The question is at which biaxial strain in the (0001) plane the in-plane stress of GaIn3S6 (R3) reaches 2.50 GPa, within 0.50 GPa. It is answered by revTPSS calculations in VASP. The runs are restricted to -3, -1.5, +1.5 and +3 %.

The search is started at +3 %, where 4.31 GPa results. It is known that more stretching needs more tensile stress. With the current value too high, the search was therefore moved to -1.5 %, which gave -2.37 GPa.

A straight line through the last two runs reaches the target at about +1.8 %. The nearest available setting, +1.5 %, gives 2.30 GPa. The target of 2.50 GPa is reached within the tolerance. No further settings were tried.